Calculations with PBEsol, run in VASP 6.6.1, were used to find the strain along [010] under uniaxial stress that brings the band gap of ZnHgS2 (Cm) to 0.536 eV, allowing a deviation of 0.008 eV. For this question the available runs cover -3, -1.5, 0, +1.5 and +3 % only.

A first calculation at +1.5 % returns 0.499 eV. The value lies below the target. With only one point it is unclear in which direction to move, so the next run is at -1.5 %. It gives 0.416 eV.

By a linear estimate from the last two runs, the target should lie near +2.8 %. Using the closest available setting, +3 %, gives 0.532 eV. The result lies within the allowed deviation from the target, so the search ends after three runs.

The runs described above are listed in the table below in the order in which they were made.

| strain (%) | band gap (eV) |
|---|---|
| 1.5 | 0.499 |
| -1.5 | 0.416 |
| 3 | 0.532 |